The search varies the biaxial strain in the (0001) plane until the volume per atom of TaNbC2 (P-6m2) matches 12.679 Å³ within 0.030 Å³, using PBEsol in GPAW. Only the settings -0.8, 0, +0.8 and +1.6 % are available for this search.

The first run, at 0 %, gives 12.866 Å³. The current value is too high. It is known that stretching a crystal usually gives it more volume. This points the search to -0.8 %, and the run there gives 12.693 Å³. This meets the target of 12.679 Å³ within the tolerance, so no further run follows.